The work function of YP (rock salt) is to be brought to 4.06 eV, within 0.02 eV, by choosing the thickness of a film with (001) faces. Each run is a PBEsol calculation in Quantum ESPRESSO. Calculations can only be run at the following settings: 5.6, 11.2, 16.8 and 22.4 Å.

Run 1 at 22.4 Å: 4.23 eV.

The first run, at the outermost setting, gave a value that is too high. With that, the search can only move in one direction. Next comes 16.8 Å, with a result of 4.19 eV.

The last step went the right way but not far enough, so we go on to 11.2 Å. It gives 4.06 eV.

This is within the tolerance of the target, so the search ends here.